**Tuning the minimum direct gap of Al2PN (P3m1) by thickness of a film with (11-20) faces**

The minimum direct gap of Al2PN (P3m1) should come to 2.060 eV, within 0.020 eV. The thickness of a film with (11-20) faces that achieves this is sought with r2SCAN in GPAW. The available settings are 3.5, 5.2, 6.9 and 8.6 Å, and nothing in between can be run.

The first run, at 3.5 Å, gives 3.166 eV.

Already at an end of the range, the first run gave a value that is too high. That leaves settings on one side only. Next is 6.9 Å, which gives 1.991 eV.

Between 3.5 Å and 6.9 Å the value crosses the target. A run at 5.2 Å, which lies between, gives 2.047 eV.

Here the search ends, since the result is within the tolerance.